The task is to find which of 11 crystals that contain hafnium has a mean nearest-neighbour distance of 2.290 Å, within 0.020 Å. The mean nearest-neighbour distance is calculated for one candidate at a time, with MACE-MPA-0 in MACE.

Known values of the mean atomic mass for the candidates are these.

```
candidate	structure	mean atomic mass (u)
Lu3YZr4Hf8	P-6m2	150.4
Li8HfO6	R-3	22.0
Hf4W2BN	P-3m1	138.3
Hf3Ti3C4	P3m1	72.7
HfTiSi2	Pmc2_1	70.6
ZrHf3C2N2	Pm	84.8
HfTi2IrSi4	Pm	72.3
ZrHfTiNbO8	Pmmm	44.9
Hf2Ta3NbC6	Pm	88.7
HfTaC2	P4/nmm	95.9
Hf3SiO8	C2/m	57.6
```

Among crystals that contain hafnium, a higher mean atomic mass mostly goes with a larger mean nearest-neighbour distance. Earlier results show this. The choice of candidate follows from it.

1. The first candidate is Lu3YZr4Hf8. Its mean nearest-neighbour distance comes out at 3.172 Å.
2. Too high. The next pick is Hf3SiO8, whose mean atomic mass is lower, at 57.6 u. The result is 1.924 Å.
3. The last two results suggest, on a straight line, a mean atomic mass of about 84.8 u. The nearest candidate still open is ZrHf3C2N2 (84.8 u). Its result is 2.281 Å.

It matches the target of 2.290 Å. The search stops after three runs.